To find the biaxial strain in the (0001) plane at which SrGaSnH (P3m1) attains a volume per atom of 21.26 Å³, within 0.03 Å³, we performed a series of PBEsol calculations with Quantum ESPRESSO. Since runs are possible only at -0.8, 0, +0.8 and +1.6 %, the answer is restricted to these values.

Starting at +1.6 %, we obtain 21.68 Å³. It is known that stretching a crystal usually gives it more volume. As the current result was too high, this pointed to +0.8 % as the next setting, and the run there gave 21.46 Å³. Drawing a straight line through the last two points suggests that the target is reached at roughly +0.07 %. At the nearest available setting, 0 %, the calculation yields 21.24 Å³. The result is thus within the tolerance, and the search concluded after three runs in total.